Among 10 crystals of space group P-4m2 that contain antimony, we look for one with a minimum optical phonon frequency of 39.5 cm⁻¹, to within 1.0 cm⁻¹. Each candidate is calculated in turn with PET-OMAD-S, using UPET 0.3.1.

From earlier calculations we already know the bulk modulus of every candidate. They are collected here.

```json
[
  {"candidate": "In6SbAs2P3", "bulk modulus (GPa)": 55.1},
  {"candidate": "Al3InSb2As2", "bulk modulus (GPa)": 53.8},
  {"candidate": "Ga2SbP", "bulk modulus (GPa)": 61.1},
  {"candidate": "Ga4SbP2N", "bulk modulus (GPa)": 84.8},
  {"candidate": "Al4SbP2N", "bulk modulus (GPa)": 88.9},
  {"candidate": "In2SbAs", "bulk modulus (GPa)": 45.0},
  {"candidate": "AlIn3Sb4", "bulk modulus (GPa)": 43.0},
  {"candidate": "AlTlSb2", "bulk modulus (GPa)": 44.0},
  {"candidate": "Al6BiSb5", "bulk modulus (GPa)": 49.1},
  {"candidate": "In3CuSb2Te2", "bulk modulus (GPa)": 45.0}
]
```

Earlier results for crystals of space group P-4m2 that contain antimony show that those with a higher bulk modulus mostly have a higher minimum optical phonon frequency, and this guides the choice.

The first candidate is Al3InSb2As2, and its minimum optical phonon frequency comes out as 53.2 cm⁻¹. Too high. The next candidate, AlIn3Sb4, has a lower bulk modulus of 43.0 GPa and gives 39.5 cm⁻¹. The search is complete after two runs, since this crystal meets the requirement.